## Finding the biaxial strain in the (10-10) plane that gives In2AsN (P3m1) a chosen Fermi velocity

Our task is to find the biaxial strain in the (10-10) plane for which the Fermi velocity of In2AsN (P3m1) comes to 3.73 ×10⁵ m/s, allowing a deviation of 0.01 ×10⁵ m/s. The calculations are done with PBE in CP2K. Keep in mind that a different method, PBEsol, was used to relax the crystal structures before these calculations were done. Keep in mind that the search is limited to the settings -1.5, -1, -0.5 and 0 %, because runs can only be carried out at these.

At 0 %, the starting point, the calculation yields 3.60 ×10⁵ m/s. We started at the edge of the range of settings. That result was too low, which left only the settings on one side as candidates. Of these, -1 % came next, with a result of 3.69 ×10⁵ m/s.

Drawing a straight line through the last two results, we expect the target near -1.44 %. We take the closest setting we can, -1.5 %, and get 3.75 ×10⁵ m/s. The search ends without a setting that meets the target. The target of 3.73 ×10⁵ m/s lies between the results for -1.5 % and -1 %, which are neighbouring settings, but neither result is within the tolerance. The closer of the two is -1.5 %, with 3.75 ×10⁵ m/s. A straight line between the two results reaches the target at about -1.33 %.

The table below lists every run described above, in the order in which it was made.

```
strain (%)  mean Fermi velocity (×10⁵ m/s)
0                                     3.60
-1                                    3.69
-1.5                                  3.75
```